The task was to find the biaxial strain in the (001) plane at which the density of Sc2AsPO8 (I-4m2) reached 4.043 g/cm³, within 0.008 g/cm³. This was determined with r2SCAN calculations in VASP 6.6.1. Runs were restricted to -1.5, -0.75, 0, +0.75 and +1.5 %.

The starting point was -1.5 %. The result was 4.123 g/cm³. Because stretching a crystal usually lowers its density, and because the value so far was too high, the search continued with 0 %. This run gave 4.039 g/cm³. This satisfied the target value, 4.043 g/cm³, within the tolerance. The search was stopped after two runs.